For LiBe2SiGe (P4/nmm), we search for the biaxial strain in the (001) plane that yields a density of 3.17 g/cm³, allowing a deviation of 0.01 g/cm³. Each trial is a calculation with LDA in VASP. In answering it, we can draw only on calculations at -1.5, -1, -0.5 and 0 %, the settings at which runs are possible.

At 0 %, the initial run gives a value of 3.09 g/cm³. The result up to this point is too low. It is known that stretching a crystal usually lowers its density, so the setting has to be shifted accordingly, and with -0.5 % the calculation gives 3.12 g/cm³.

A linear estimate from the last two runs places the target at roughly -1.33 %, so the next run is at the nearest available setting, -1.5 %. It gives 3.17 g/cm³. This lies within the tolerance of the target, so the search ends here.

For reference, every run discussed so far is collected in the following table, in the order in which it was carried out.

\begin{tabular}{lr}
\hline
strain (\%) & density (g/cm³) \\
\hline
0 & 3.09 \\
-0.5 & 3.12 \\
-1.5 & 3.17 \\
\hline
\end{tabular}